**Matching a wanted maximum zone-centre phonon frequency without LO shift within crystals of space group Pmmm**

I searched 13 crystals of space group Pmmm for a maximum zone-centre phonon frequency without LO shift of 333 cm⁻¹, with a tolerance of 9 cm⁻¹, calculating one candidate at a time with PET-OMat-S in UPET.

The table below gives the known mean atomic mass of each candidate.

```
candidate    mean atomic mass (u)
HfTi2VSi4                    54.7
NiCuRu2                      81.1
Ge2Sn2TeSe3                  93.4
ZrHfSi2O8                    37.8
Cd2Sn2TeS3                   85.8
CoNi8Ru3                     69.3
Co3Pd                        70.8
Co2PdPt                     104.8
Ta3Si5                       85.4
HfTi3Si2Ge2                  65.4
Ge4TeSe2S                    76.0
ZrHfSiGe                     92.6
TiTaAlRu                     89.2
```

In earlier results for crystals of space group Pmmm, the ones with a higher mean atomic mass mostly had a lower maximum zone-centre phonon frequency without LO shift, which is what I used here.

The first run, on CoNi8Ru3, gives 245 cm⁻¹.

To bring the value up, HfTi3Si2Ge2 is chosen for its lower mean atomic mass (65.4 u). Result: 334 cm⁻¹.

This is the one, and the search ends here.